## Target effective hole mass search in crystals of space group P4/mmm

Among 10 crystals of space group P4/mmm, we look for an effective hole mass of 0.62 mₑ, to within 0.03 mₑ, running GLLB-SC in GPAW 26.7.0 for one candidate after another. Geometries come from an earlier relaxation with r2SCAN. Earlier calculations give the band gap of each candidate:

```
candidate   band gap (eV)
CsPbBrCl2            3.10
HfSnSO2              1.44
Sr3Hf2SnO9           5.53
SrCaS2               4.85
SrMgSe2              2.90
CsPbIBr2             2.58
HfSnO4               2.80
CsPbI2Br             2.49
SrCaTe2              3.35
TiPbSO2              0.63
```

Among crystals of space group P4/mmm, earlier results show that a larger band gap mostly goes with a larger effective hole mass, and the choice follows this.

First up: SrCaTe2, with an effective hole mass of 0.41 mₑ. With the value too low, SrCaS2 is tried next for its larger band gap of 4.85 eV. Result: 0.64 mₑ. With a result matching 0.62 mₑ, this crystal is the one looked for. It took two runs.